Which of 10 crystals of space group Cc has a formation energy of -0.3905 eV/atom, within 0.0700 eV/atom? We calculate the formation energy for one candidate at a time. Each run uses PBEsol in GPAW. The following table gives the known mean atomic mass of every candidate.

```
candidate	mean atomic mass (u)
Zr2N2O	45.3
Cd4Te3Se	113.9
ZrSiN2O	32.7
Ge2SnC3	50.0
AlInS3	47.6
Li2SnTe3	85.9
MgZn3Hg2Se6	91.3
GeCO4	24.8
AlGa2Sb3	88.6
Al3InAs4	61.9
```

For crystals of space group Cc, earlier results link two properties. A higher mean atomic mass mostly comes with a higher formation energy. We pick candidates with this in mind.

1. We begin with ZrSiN2O, which gives -1.8397 eV/atom.
2. This is too low. So we pick a crystal with a higher mean atomic mass: Li2SnTe3, with 85.9 u. It gives -0.5249 eV/atom.
3. Draw a straight line through the last two points. It meets the target at a mean atomic mass of about 91.3 u. We take MgZn3Hg2Se6, with 91.3 u, which gives -0.6011 eV/atom.
4. The value for MgZn3Hg2Se6 is further from the target than before. The mean atomic mass alone does not decide the outcome. We keep searching. We are below the target. Next is Cd4Te3Se, with a higher mean atomic mass of 113.9 u. Its result is -0.4139 eV/atom.

This is the crystal we were looking for. The search stops here.